## Adjusting biaxial strain in the (100) plane to reach a target band gap in HfSi2Ge4SnO16 (Cm)

Goal: find the biaxial strain in the (100) plane at which the band gap of HfSi2Ge4SnO16 (Cm) equals 3.11 eV to within 0.03 eV. Method: r2SCAN calculations in VASP. The available settings are -3, -2, -1 and 0 %. Values between them cannot be run.

Run 1 is at 0 % and gives 2.90 eV. The result of the first run, made at the edge of the range of settings, was below the target. This leaves settings on one side only. Of these, -1 % is run next, with the result 3.09 eV. This is within the tolerance, so the search ends.